Using VASP at the PBE level, we search for the strain along [110] under uniaxial stress at which SrCaTi2O6 (I-42m) attains a uniaxial stress of 1.116 GPa, to within 0.200 GPa. Runs are available exclusively at -1, -0.5, +0.5 and +1 %, and no intermediate settings were examined.

At -0.5 %, the first run returns -0.739 GPa. The present value is too low. Because more stretching needs more tensile stress, the appropriate next setting is +1 %, and this yields 2.254 GPa.

From a linear estimate through the last two points, the target should lie at roughly +0.43 %. At +0.5 %, the closest available setting, we obtain 1.039 GPa. At +0.5 %, the value of 1.039 GPa lies within tolerance, concluding the search after three runs.